**Lattice parameter a of crystals of space group Pm-3n that contain molybdenum and selection of a candidate**

This search concerns 9 crystals of space group Pm-3n that contain molybdenum, of which one with a lattice parameter a within 0.0050 Å of 4.9657 Å is to be found. Each candidate is evaluated separately in MACE 0.3.16 with MACE-MPA-0.

The mean atomic mass is known for all candidates, as shown in the table.

<table>
<tr><th>candidate</th><th>mean atomic mass (u)</th></tr>
<tr><td>PtMo3</td><td>120.73</td></tr>
<tr><td>TiMo3</td><td>83.93</td></tr>
<tr><td>Mo3Ge</td><td>90.12</td></tr>
<tr><td>AlMo3</td><td>78.71</td></tr>
<tr><td>Mo3Sn</td><td>101.64</td></tr>
<tr><td>NbMo3</td><td>95.19</td></tr>
<tr><td>Mo3Si</td><td>78.98</td></tr>
<tr><td>GaMo3</td><td>89.39</td></tr>
<tr><td>TaMo3</td><td>117.20</td></tr>
</table>

Earlier results for crystals of space group Pm-3n that contain molybdenum show that those with a higher mean atomic mass mostly have a larger lattice parameter a. This is used to guide the choice of candidates. A first calculation for GaMo3 gave a lattice parameter a of 4.9715 Å. As the last result is too high, TiMo3, with a lower mean atomic mass (83.93 u), was calculated next and gave 5.0247 Å. This step, with TiMo3, went the wrong way despite the rule of thumb, and the mean atomic mass alone clearly does not settle the matter. The search is continued. Since the value was above the target, AlMo3 was tried next, with a lower mean atomic mass of 78.71 u. The result was 4.9683 Å. This is within the tolerance of the target, so this crystal is the one sought, and the search was ended after three runs.